Selecting a crystal by shear modulus among crystals of the CdI2 type

This search looks among 9 crystals of the CdI2 type for a shear modulus of 26 GPa, within 1 GPa, calculating one candidate at a time with vdW-DF-C09 in SIESTA. Each candidate's volume per atom, known from earlier calculations, is given in the following table.

| candidate | volume per atom (Å³) |
|---|---|
| SnS2 | 22.5 |
| MgCl2 | 21.9 |
| ZrS2 | 21.7 |
| CdCl2 | 24.0 |
| TiS2 | 18.2 |
| VS2 | 16.3 |
| HfS2 | 21.3 |
| PtSe2 | 20.5 |
| PtTe2 | 25.0 |

The choice is guided by earlier results for crystals of the CdI2 type: those with a larger volume per atom mostly have a lower shear modulus.

First, ZrS2 is calculated, giving 32 GPa. Since the result is too high, CdCl2 is chosen for its larger volume per atom (24.0 Å³). It gives 13 GPa. Drawing a straight line through the last two results points to a volume per atom of about 22.4 Å³. SnS2, with 22.5 Å³, is nearest among those left and gives 26 GPa. With the target of 26 GPa met within the tolerance, this crystal is the one that was looked for.